We looked among 12 crystals of space group R3m that contain oxygen for one whose density came to 7.5 g/cm³, within 0.2 g/cm³, calculating one candidate after another with PBE in VASP 6.6.1.

The table gives the mean atomic mass of each candidate, known in advance.

```
candidate  mean atomic mass (u)
BaCO3                     39.47
BaSrSO                    68.25
KClO3                     24.51
HfTiPb2O6                 73.68
SrCaPt3O8                 64.69
KIO3                      42.80
ScZnAlO4                  28.76
LuFeNiO4                  50.50
ScAgO2                    46.21
GaInO3                    46.51
KBrO3                     33.40
AgRuSO                    64.25
```

For crystals of space group R3m that contain oxygen, earlier results suggested that a higher mean atomic mass usually meant a higher density, so the search followed that lead.

KIO3 was calculated first. Its density came to 3.8 g/cm³. Since the value was below the target, HfTiPb2O6 was tried next, with a higher mean atomic mass of 73.68 u. The result was 9.0 g/cm³. According to a linear estimate, the target corresponded to a mean atomic mass of about 64.77 u. The best match left was SrCaPt3O8, at 64.69 u, giving 7.6 g/cm³. The match was close enough to 7.5 g/cm³, and the search among the crystals ended with this one.